Question: which of 12 crystals that contain sulfur has a band gap of 2.2 eV, within 0.1 eV? Method: HSE06@PBE in GPAW, one candidate per run. Before these calculations, each structure had been relaxed with r2SCAN. Known values of mean atomic mass for the candidates:

```
candidate          mean atomic mass (u)
HfPbSO2 (P4/mmm)                   89.9
Zn3Cd3SeS5 (P3m1)                  64.4
MgSO4 (Cmcm)                       20.1
Na2SrSiS4 (P-42c)                  36.2
Cd3TeS2 (Cmc2_1)                   88.2
Pb6Te3Se2S (C2/m)                 151.3
Ge2SeS (P4/nmm)                    64.1
PtS (P4_2/mmc)                    113.6
MgPb4Se2S3 (Cm)                   110.7
Zn2PHS5 (P-1)                      35.9
ZnIn2S4 (spinel)                   60.5
Be3Cd3SeS5 (P3m1)                  50.3
```

Within crystals that contain sulfur, the band gap is mostly smaller where the mean atomic mass is higher. Earlier results show this trend. It guides which candidate comes next.

First candidate: MgPb4Se2S3, with a band gap of 1.1 eV. Too low. Cd3TeS2 is chosen next for its lower mean atomic mass of 88.2 u. The result is 1.8 eV. The last two points, joined by a straight line, reach the target near a mean atomic mass of 75.3 u. Zn3Cd3SeS5 is the nearest candidate left (64.4 u). It gives 2.2 eV. This crystal is the one sought. The search ends.